Among 16 crystals that contain bismuth, I'm looking for one whose maximum zone-centre phonon frequency without LO shift comes to 434.0 cm⁻¹, within 10.0 cm⁻¹. Method: PET-MAD-S 1.6+D3(BJ) in UPET 0.3.1, one candidate per run. For each candidate, the mean nearest-neighbour distance from earlier calculations is as follows.

| candidate | structure | mean nearest-neighbour distance (Å) |
|---|---|---|
| YPtBi | half-Heusler | 2.8830 |
| LiBiF4 | R-3m | 2.1915 |
| GaBiTeSe2 | R3m | 2.7900 |
| LiBiTeO6 | Imma | 2.0141 |
| AuBiCl4 | Cmmm | 2.6755 |
| AuBiF4 | Cmmm | 2.2806 |
| NbIr2BiS8 | Pmn2_1 | 2.4082 |
| Bi2Sb2Te3Se3 | C2/m | 2.8926 |
| BiSb3Te3Se3 | Cm | 2.8594 |
| BiSb3Te3S3 | Cm | 2.6603 |
| CuBiSbCl | P3m1 | 2.5511 |
| Bi2Sb2Te5Se | R3m | 3.0157 |
| AuBiBr4 | Cmmm | 2.7950 |
| BaBiS2F | P4/nmm | 2.6215 |
| BiSb3Te4Se2 | Cm | 2.9638 |
| Bi3Te2Se | P3m1 | 3.0406 |

Past results on crystals that contain bismuth point one way. A larger mean nearest-neighbour distance usually comes with a lower maximum zone-centre phonon frequency without LO shift, and that helps decide what to try.

Bi2Sb2Te3Se3 goes first and comes out at 182.7 cm⁻¹. Too low. Going to a smaller mean nearest-neighbour distance, I picked NbIr2BiS8 (2.4082 Å), which gives 395.1 cm⁻¹. A linear estimate from the two most recent results suggests a mean nearest-neighbour distance of approximately 2.3195 Å. The nearest remaining candidate is AuBiF4, with 2.2806 Å, which yields 430.4 cm⁻¹. So this crystal is the one, and no further candidates need checking.